Using LAMMPS with EAM, 13 crystals that contain copper are screened one at a time for an elastic constant C33 of 277.6 GPa, within 6.0 GPa. For each candidate, the mean nearest-neighbour distance is already known from earlier calculations:

```
candidate  structure  mean nearest-neighbour distance (Å)
Ni2CuPt12       I4/m                                2.681
Cu3Pt2        I4/mmm                                2.570
CoNi3Cu4         R3m                                2.510
Ni3Cu4        I4/mmm                                2.521
Cu2AgPt        I-4m2                                2.670
Co3Ni4Cu        P3m1                                2.498
TaAl6Cu       P4/mmm                                2.800
NiCu2Ag        I-4m2                                2.658
CoCuPd         P-3m1                                2.587
Fe5Cu3          R-3m                                2.559
AlCuAg          I4mm                                2.715
TiCu            P3m1                                2.681
NiCu2Pt         R-3m                                2.528
```

Guided by earlier results for crystals that contain copper, where a larger mean nearest-neighbour distance mostly came with a lower elastic constant C33, the search picks candidates accordingly. The first candidate is Cu3Pt2, and its elastic constant C33 comes out as 186.7 GPa. Since the result falls short, Co3Ni4Cu is chosen for its smaller mean nearest-neighbour distance of 2.498 Å. Result: 280.5 GPa. Target of 277.6 GPa met. This crystal is the one the search was after.